The aim is a density of 5.42 g/cm³ for GaAs (wurtzite), within 0.02 g/cm³, by changing the pressure. Each setting was calculated with PBE, using GPAW. One thing to be aware of is that the setting cannot be varied freely. Runs are possible at 0, 1.5, 3, 4.5 and 6 GPa and at no other values.

At 0 GPa, the starting point, the result is 5.01 g/cm³.

The current result is too low, and pressure raises the density. Putting those two together, the next setting to try was 3 GPa. It gave 5.23 g/cm³.

A straight line through the last two runs reaches the target at about 5.6 GPa. The nearest setting available is 6 GPa, which gives 5.42 g/cm³.

This result is within the tolerance, which ends the search.